### Search over biaxial strain in its plane for a target minimum direct gap of Bi2Te3 (single layer)

At which biaxial strain in its plane does the minimum direct gap of Bi2Te3 (single layer) come to 1.180 eV, within 0.006 eV? Runs with LDA in FLEUR were made to find out. These calculations used structures relaxed previously with PBEsol. Only the settings -1, 0, +1 and +2 % were available for the runs.

At -1 %, the first run gave 1.239 eV.

With the first run already at the end of the available settings and its result too high, only one side was left to search. The run at +1 % followed and gave 1.178 eV.

With this the target was reached within the tolerance. The search took two runs in total.

Interpolated between the runs, exactly 1.180 eV would have been reached at about +0.93 %.